Searching crystals of two elements for a wanted elastic constant C11

I am looking for a crystal among 11 crystals of two elements whose elastic constant C11 is 52.53 GPa, within 10.00 GPa. Each candidate is calculated in turn with WC in Quantum ESPRESSO 7.5. The following table shows the volume per atom of the candidates, as obtained in earlier calculations.

```
candidate    structure  volume per atom (Å³)
Al3Rh       Cu3Au type                14.220
TiPd3       Cu3Au type                14.573
Ag2O             Pn-3m                17.404
MgSc         CsCl type                22.795
ZnSe       zinc blende                22.342
TiZn3       Cu3Au type                14.288
KCl          rock salt                30.756
ZrZn3       Cu3Au type                16.006
CoSi2         fluorite                12.560
TiPt3       Cu3Au type                14.899
LaMg         CsCl type                29.951
```

Among crystals of two elements, the volume per atom and the elastic constant C11 have mostly moved in opposite directions in earlier results: where the volume per atom is larger, the elastic constant C11 is usually lower. The search uses this as a guide.

TiZn3 is calculated first and gives 147.37 GPa. Too high, so I pick Ag2O, whose volume per atom is larger at 17.404 Å³. Its result is 89.97 GPa. That is too high, so the next candidate should have a larger volume per atom: MgSc, with 22.795 Å³. It gives 65.75 GPa. Since the value is too high, a larger volume per atom is needed. LaMg has 29.951 Å³ and gives 48.60 GPa. This is the crystal that was looked for, so the search ends here.